Our task is to find a crystal. It should have a change in volume per atom of -0.424 %, within 0.100 %. The candidates are 14 point defects in crystals that contain arsenic, and we calculate them one by one with r2SCAN in VASP 6.6.1.

Before we start, let us look at what is known. Earlier calculations provide the distance to the site's neighbours of each candidate. The table lists them.

| candidate | crystal structure | defect | mean distance to neighbours (Å) |
|---|---|---|---|
| MgSiAs2 | I-42d | Te-doped, cell of 32 atoms | 2.7318 |
| In6SbAs2P3 | P31m | 5.56% Pb | 2.7695 |
| AlGaInAs3 | Imm2 | 6.67% Se | 2.6460 |
| Al5GaAs2P4 | Cm | 8.33% C | 2.0088 |
| AlGa3SbAs3 | Amm2 | Pb-doped, cell of 32 atoms | 2.7919 |
| AlBAs2 | Cm | Hg-doped, cell of 32 atoms | 2.5869 |
| BaFe2AsP | I4mm | K-doped, cell of 25 atoms | 3.6509 |
| B6AsP5 | Cm | 6.67% Si | 2.0136 |
| Ga3In2SbAs4 | R3m | 16.7% Cd | 2.6045 |
| AlGa5As4P2 | Pmm2 | Ge-doped, cell of 24 atoms | 2.4575 |
| Nb2AsP | Cm | 8.33% Hf | 2.6316 |
| Ga3In2As5 | R3m | Cd-doped, cell of 30 atoms | 2.5902 |
| Al5InSb3As3 | P3m1 | Si-doped, cell of 48 atoms | 2.4284 |
| AlGa2Sb2As | Cmc2_1 | 25% Te | 2.7539 |

Earlier work on point defects in crystals that contain arsenic gives us a hint. If the distance to the site's neighbours is larger, the change in volume per atom is mostly larger as well. We follow this hint when choosing. The first candidate is Al5GaAs2P4 with 8.33% C. Its change in volume per atom comes out as -2.876 %. This falls short of the target. Next we look for a larger distance to the site's neighbours. We take Cd-doped Ga3In2As5, whose distance to the site's neighbours is 2.5902 Å. It yields -0.398 %. So this crystal matches the target of -0.424 %. We can stop the search now.